Finding the biaxial strain in the (110) plane that gives Ti5C2N3 (I4/mmm) a chosen density

Which biaxial strain in the (110) plane gives Ti5C2N3 (I4/mmm) a density of 5.10 g/cm³, within 0.01 g/cm³? To find out, we calculate the density with PBE in CP2K at several settings. The choice is restricted to -1, -0.5, 0, +0.5 and +1 %, since these are the only settings at which a run can be made.

At 0 %, the starting point, the result is 5.18 g/cm³.

So far the value is too high. Physics gives a clear hint here: stretching a crystal usually lowers its density. Following that hint, we move to +1 % and obtain 5.10 g/cm³.

This is within the tolerance, and the search ends here after two runs.